Which biaxial strain in the (001) plane brings the density of Ru5Mo3 (Pmm2) to 11.537 g/cm³ within 0.040 g/cm³? PBE runs in VASP decide it. Settings other than -3, -1.5, 0, +1.5 and +3 % cannot be run.

The first setting, +1.5 %, gives 11.143 g/cm³. Because stretching a crystal usually lowers its density and the current value is too low, -1.5 % is tried next. It gives 11.539 g/cm³. This lies within tolerance. No further runs are needed.